PET-OMat-S calculations in UPET, one candidate at a time, seek a minimum optical phonon frequency of 23.7 cm⁻¹ (within 4.0 cm⁻¹) among 11 crystals of space group R3m.

Earlier calculations provide the bulk modulus of every candidate, listed below.

| candidate | bulk modulus (GPa) |
|---|---|
| NbInCS | 58.3 |
| Ga5Sb2As2P | 53.8 |
| TiSiC2 | 172.0 |
| ZnHg4Te3S2 | 39.3 |
| Zn2AuIrGe2 | 95.5 |
| Ga3In2N5 | 140.2 |
| HfFe2MoSb2 | 139.7 |
| BaZrPI | 41.1 |
| Ga4InBi5 | 34.8 |
| Y5Ga2N7 | 112.4 |
| AlGa2In2Sb5 | 41.5 |

The choice is guided by earlier results for crystals of space group R3m: where the bulk modulus is higher, the minimum optical phonon frequency is mostly higher as well.

First candidate: ZnHg4Te3S2, giving 16.3 cm⁻¹.

Too low, hence a higher bulk modulus. AlGa2In2Sb5, at 41.5 GPa, gives 26.1 cm⁻¹.

This crystal meets the target 23.7 cm⁻¹ within the tolerance and ends the search after two runs.